Using MACE-MPA-0 in MACE, we look for the share of Ga replaced by Al that brings the lattice parameter b of ScGa3O6 (Cm) to 3.067 Å, with a tolerance of 0.006 Å. The available settings are limited to 0, 33.3, 66.7 and 100 %.

The first run, at 33.3 %, gives 3.056 Å.

The result falls short of the target, but one point alone gives no direction. A second run at 0 % yields 3.087 Å. Between the neighbouring settings 0 % and 33.3 %, the results bracket the target of 3.067 Å, but neither lies within the tolerance. So no available setting works here. The nearest is 33.3 %, giving 3.056 Å, and a straight line between the two results suggests the target would be met at about 21 %.